We look for the share of Ni replaced by Pd that brings the formation energy of Co2Ni3Si10 (Immm) to -0.542 eV/atom, allowing a deviation of 0.006 eV/atom. Each run uses PBEsol in VASP. Runs are possible at 0, 33.3, 66.7 and 100 % and at no other setting.

We start at 100 %. The result is -0.419 eV/atom.

Next comes 66.7 %, which gives -0.453 eV/atom. It is chosen because the first run, made at the extreme setting, gave a value that was too high, so only settings on the opposite side are left to try.

We are moving the right way but have not arrived yet, so we continue to 0 %. The result is -0.541 eV/atom.

That result is close enough to -0.542 eV/atom, and the search stops after three runs.